Among 8 crystals of space group P-3m1, which one has a band gap of 0.571 eV, within 0.070 eV? PBE+U calculations in VASP 6.6.1 are run for one candidate at a time.

The table below gives the volume per atom of every candidate. These values come from earlier calculations.

```
candidate	volume per atom (Å³)
Pb3Te2S	32.263
AlGaCu2O4	10.796
Eu3Te2S	33.306
GaInCu2O4	12.808
Sn3Te2S	29.932
ScAlIn2O4	13.490
ScAlCu2O4	11.655
ScGaCu2O4	12.250
```

For crystals of space group P-3m1, earlier results indicate that the band gap is mostly smaller where the volume per atom is larger. The search uses this to decide which candidate to try.

Pb3Te2S is calculated first. It gives 0.651 eV.

The result is above the target. Eu3Te2S has a larger volume per atom (33.306 Å³) and is tried next. It gives 0.609 eV.

This is the crystal searched for. The search ends.